This entry searches for the share of Ge replaced by Si at which HfRhGe (P-62m) has a volume per atom of 16.06 Å³, within 0.03 Å³. All runs use r2SCAN in VASP. Runs are available only at 0, 33.3, 66.7 and 100 %.

Starting at 0 % gives 16.25 Å³. Since the first value was too high and came from an end setting, the search can only move one way. It moves to 33.3 %, which gives 16.06 Å³. This is within the tolerance. The search ends.